Take 11 crystals of space group Pmn2_1. We look for a band gap of 2.932 eV, with a tolerance of 0.200 eV. We calculate one crystal after another with mBJ in VASP. All structures had already been relaxed with r2SCAN. The values here were calculated on those structures. For each candidate, the mean atomic mass is already known. Here it is:

| candidate | mean atomic mass (u) |
|---|---|
| LuHO2 | 52 |
| GaHO2 | 26 |
| CaBi2O6 | 62 |
| AlHO2 | 15 |
| Mg2GaAgSe2S2 | 56 |
| Li2CdSnS4 | 47 |
| Ga2AsP | 61 |
| CdBi2O6 | 70 |
| Mg2GaAgSe4 | 68 |
| K3AuSi3Ge | 59 |
| LaLu2ScS6 | 73 |

Here is a rule of thumb for crystals of space group Pmn2_1. When the mean atomic mass is higher, the band gap is mostly smaller. Earlier results support this, and we use it to choose.

First up is Ga2AsP, which gives 2.049 eV. Too low. We move to LuHO2, whose mean atomic mass is lower at 52 u. That gives 6.604 eV. A linear estimate from the last two points says the mean atomic mass should be about 59 u. The closest remaining candidate is K3AuSi3Ge, with 59 u. Its result is 1.205 eV. Use the last two results for a linear estimate. It gives a mean atomic mass near 57 u. The best match left is Mg2GaAgSe2S2, at 56 u, which gives 2.975 eV. This is close enough to 2.932 eV. So this crystal is the one we wanted.